# Screening crystals that contain germanium for a target effective electron mass

Question: which of 10 crystals that contain germanium reaches an effective electron mass of 0.170 mₑ, to within 0.030 mₑ? Candidates are run one after another with vdW-DF-cx in VASP 6.6.1. The structures used here come from an earlier relaxation with PBEsol.

From earlier calculations, the candidates have the following values of band gap:

| candidate | band gap (eV) |
|---|---|
| TiGeO4 (Pnc2) | 2.5 |
| Si8GeSnC10 (Pm) | 1.0 |
| Ba2SiGeO6 (P2_1) | 4.1 |
| CsGeI2Br (Pmm2) | 0.6 |
| GeSnO4 (Pnc2) | 1.4 |
| Ba4Si3GeO12 (P1) | 4.3 |
| Ba4SiGe3O12 (P1) | 3.8 |
| Si6GeCO16 (P-4) | 5.4 |
| CsGeI2Cl (Pmm2) | 0.7 |
| ZrGeO4 (P4/nbm) | 3.6 |

For crystals that contain germanium, earlier results point to a rule: a larger band gap usually means a larger effective electron mass. That guides the choice of candidates.

We start with Ba2SiGeO6, which gives 0.447 mₑ.

The result is above the target, so the next candidate should have a smaller band gap. ZrGeO4, with 3.6 eV, comes out at 1.003 mₑ.

The rule of thumb fails for ZrGeO4, whose result is further from the target. So the band gap alone isn't enough, and the search continues. Since that is too high, we pick CsGeI2Br, whose band gap is smaller at 0.6 eV. Its result is 0.180 mₑ.

This crystal is the one we were after, and the search ends.